The pressure at which ScNbAs2 (P-6m2) reaches a desired volume per atom

This search asks which pressure gives ScNbAs2 (P-6m2) a volume per atom of 17.27 Å³, to within 0.06 Å³. Each step is a PBEsol calculation in VASP. Each candidate setting must come from this list: 0, 2.5, 5, 7.5 and 10 GPa.

At 0 GPa, the calculation returns 18.54 Å³. So far the result is too high, and physics points the way: pressure lowers the volume per atom. The search therefore tries 2.5 GPa and obtains 18.18 Å³. We continue in the same direction to 5 GPa and obtain 17.86 Å³. Drawing a straight line through the two latest points puts the target near 9.6 GPa. At 10 GPa, the nearest setting we can use, the value is 17.29 Å³. This one is within the tolerance, and the search finishes.